**The strain along [0001] under uniaxial stress needed for a given mean nearest-neighbour distance of CuAuSn2 (P3m1)**

To find the strain along [0001] under uniaxial stress at which CuAuSn2 (P3m1) has a mean nearest-neighbour distance of 2.669 Å within 0.002 Å, runs at several settings are calculated with PBEsol in Quantum ESPRESSO. Calculations are available only at -2, -1, 0, +1 and +2 %.

At 0 %, the first calculation gives 2.645 Å. The value found up to this point is too low. Stretching a crystal usually moves its atoms apart, so the search moves to +1 %, where the result is 2.656 Å. A straight line through the last two runs reaches the target at about +2.2 %. The nearest available setting is +2 %, which gives 2.668 Å. That is close enough to the target of 2.669 Å, and the search stops here.